# Change in volume per atom among carbon-doped crystals that contain germanium

Search among 10 carbon-doped crystals that contain germanium for a change in volume per atom of -3.694 %, within 0.200 %. Each change in volume per atom is calculated separately, with r2SCAN in VASP.

Each candidate has a known distance to the site's neighbours from earlier work. The values are these:

| candidate | crystal structure | defect | mean distance to neighbours (Å) |
|---|---|---|---|
| Zn4Si3GeN8 | P1 | C-doped, cell of 32 atoms | 1.827 |
| SiGe7 | Amm2 | C-doped, cell of 32 atoms | 2.089 |
| Si5GeN8 | Cc | C-doped, cell of 28 atoms | 1.815 |
| Si5Ge3 | Pm | C-doped, cell of 32 atoms | 2.033 |
| Si5Ge6Sn | Pm | C-doped, cell of 24 atoms | 2.063 |
| GeN2 | Pa-3 | C-doped, cell of 24 atoms | 1.423 |
| Ge3Sn3N8 | P-6 | C-doped, cell of 28 atoms | 2.001 |
| Si3Ge3N8 | R-3m | C-doped, cell of 28 atoms | 1.951 |
| Si13Ge3 | R3m | C-doped, cell of 32 atoms | 2.063 |
| Si3Ge | Imm2 | C-doped, cell of 32 atoms | 2.047 |

Among carbon-doped crystals that contain germanium, earlier results link the two properties. When the distance to the site's neighbours is larger, the change in volume per atom is mostly smaller. The choice follows this.

1. The search begins with C-doped Zn4Si3GeN8, whose change in volume per atom is 0.900 %.
2. The last result is too high. So a crystal with a larger distance to the site's neighbours is next: C-doped SiGe7, with 2.089 Å. It gives -3.764 %.

This crystal matches the target -3.694 %. The search stops after two runs.